Question: which of 16 crystals of four elements reaches a minimum direct gap of 1.187 eV, within 0.200 eV? I compute candidates one by one using HSE06 in Quantum ESPRESSO. The geometries come from an earlier relaxation with PBEsol.

Known values of the mean atomic mass for the candidates:

| candidate | structure | mean atomic mass (u) |
|---|---|---|
| MgCdB4H16 | Cmm2 | 8.91 |
| ScAlSi2O7 | C2 | 21.83 |
| ZnCdB4H16 | Cmm2 | 10.78 |
| BaCaTi2O6 | Imm2 | 36.91 |
| KNaNb2S6 | Pmm2 | 44.03 |
| Sr2ZrTiO6 | I4/m | 41.03 |
| LiCNO | R3m | 12.24 |
| Ba2CdWO6 | Fm-3m | 66.69 |
| Sr2H2BrCl | P4mm | 48.77 |
| KCNO | R3m | 20.28 |
| CdAu2SiS4 | I-42m | 82.83 |
| CaCdB4H16 | Cmm2 | 9.63 |
| K2PdBr3Cl | Amm2 | 65.68 |
| LiAg2BrCl2 | P3m1 | 62.25 |
| ZnAu2SiS4 | I-4 | 76.96 |
| K2CdSiS4 | I-42m | 43.37 |

Guide for the choice: in earlier results for crystals of four elements, crystals with a higher mean atomic mass have mostly had a smaller minimum direct gap.

1. My first run is for K2CdSiS4. The minimum direct gap is 3.237 eV.
2. Too high. I pick Ba2CdWO6, with a higher mean atomic mass of 66.69 u, and get 4.339 eV.
3. Against the rule of thumb, Ba2CdWO6 moved the value away from the target. The mean atomic mass does not decide everything. Since the value is too high, we try CdAu2SiS4. Its mean atomic mass of 82.83 u is higher. The result is 1.026 eV.

This crystal fits the requirement. Search complete.